To find which of 17 elemental crystals has a transverse speed of sound of 5.09 km/s within 0.30 km/s, I calculated the transverse speed of sound for one candidate at a time with PET-OMat-S in UPET. For each candidate, the mean nearest-neighbour distance is known from earlier work. The table lists them.

| candidate | structure | mean nearest-neighbour distance (Å) |
|---|---|---|
| Si | diamond | 2.37 |
| Ni | hcp | 2.48 |
| Re | fcc | 2.77 |
| Pt | fcc | 2.81 |
| As | Pm-3m | 2.73 |
| Ni | Fd-3m | 2.42 |
| Y | hcp | 3.54 |
| K | bcc | 4.56 |
| V | bcc | 2.59 |
| C | P4_32_12 | 1.57 |
| Mg | fcc | 3.19 |
| Be | hcp | 2.20 |
| Os | hcp | 2.70 |
| Al | fcc | 2.85 |
| Mg | C2/m | 3.17 |
| Re | hcp | 2.75 |
| Rh | fcc | 2.71 |

For elemental crystals, previous results suggest that the mean nearest-neighbour distance and the transverse speed of sound tend to move in opposite directions. So a candidate with a larger mean nearest-neighbour distance is likely to have a lower transverse speed of sound. For Al, the first one tried, the transverse speed of sound is 3.14 km/s. The result is below the target, so I moved to a crystal with a smaller mean nearest-neighbour distance, namely Ni (Fd-3m) (2.42 Å). That gives 3.01 km/s. Contrary to the rule of thumb, Ni (Fd-3m) ends up further from the target, so other things besides the mean nearest-neighbour distance matter. To bring the value up, the next candidate needs a smaller mean nearest-neighbour distance. That is Be, with 2.20 Å, which gives 8.16 km/s. A linear estimate from the last two results suggests a mean nearest-neighbour distance of about 2.33 Å. Among those left, Si is closest with 2.37 Å. Its result is 5.11 km/s. So this crystal is the one, found after four runs.